We search 14 crystals that contain manganese for a maximum atomic spin moment of 2.434 μB, allowing a tolerance of 0.060 μB. Each candidate is treated individually with SIESTA at the PBEsol level. Prior to these calculations, all structures had been relaxed using PBE. The following table gives the density of states near the Fermi level of the candidates, taken from previous calculations.

| candidate | structure | DOS within 0.2 eV of the Fermi level (states/eV per atom) |
|---|---|---|
| Mn2CdFe4Pb | R-3m | 1.16 |
| MnCo3 | C2/m | 1.70 |
| LaMnO3 | cubic perovskite | 0.23 |
| MnCuAuPt | Pmm2 | 0.27 |
| MnPd | R-3m | 0.71 |
| Mn2P | P-62m | 0.90 |
| MnPtSb | half-Heusler | 0.31 |
| BaMnPbBi | Imm2 | 0.63 |
| Mn2ZnAl | P4/mmm | 0.72 |
| Mn5Pt2Re | P4/mmm | 0.81 |
| MnCoNi6 | C2/m | 1.33 |
| MnNiPd2O4 | C2/m | 0.51 |
| MnPt3 | Cu3Au type | 0.81 |
| MnFe2Co2 | Fmmm | 1.38 |

Earlier results for crystals that contain manganese show that those with a higher density of states near the Fermi level mostly have a smaller maximum atomic spin moment. This tendency guides the choice of candidates.

1. Calculation of the maximum atomic spin moment of MnNiPd2O4, the first candidate, gives 2.782 μB.
2. The result being too high, the search proceeds to Mn2ZnAl, whose density of states near the Fermi level of 0.72 states/eV per atom is higher. It returns 2.743 μB.
3. This result is too high, so a crystal with a higher density of states near the Fermi level is chosen next: Mn2P, with a density of states near the Fermi level of 0.90 states/eV per atom. It gives 2.633 μB.
4. A linear estimate places the target at a density of states near the Fermi level of about 1.23 states/eV per atom. Among the candidates still available, Mn2CdFe4Pb (1.16 states/eV per atom) lies nearest and returns 2.793 μB.
5. The result for Mn2CdFe4Pb moved away from the target, contrary to the rule of thumb, indicating that the density of states near the Fermi level is not the only factor. The search continues. With the result too high, MnFe2Co2 is selected for its higher density of states near the Fermi level (1.38 states/eV per atom). Its calculated value is 2.402 μB.

With this result, the desired crystal has been found after five runs in total.